### Target maximum zone-centre vibration frequency for LaBi (rock salt): scan of share of Bi replaced by Sb

Calculations with PBEsol in CP2K determine the share of Bi replaced by Sb that brings the maximum zone-centre vibration frequency of LaBi (rock salt) to 135.09 cm⁻¹ within 0.90 cm⁻¹. Of all settings, only 0, 25, 50, 75 and 100 % can be used for runs.

At 25 % the value is 126.51 cm⁻¹. Too low, direction unknown from one run. Second run at 50 % gives 130.88 cm⁻¹. The last two runs, joined by a straight line, put the target near 74 %. At 75 %, the closest setting available: 135.48 cm⁻¹. The search is complete after three runs, as this result lies within tolerance.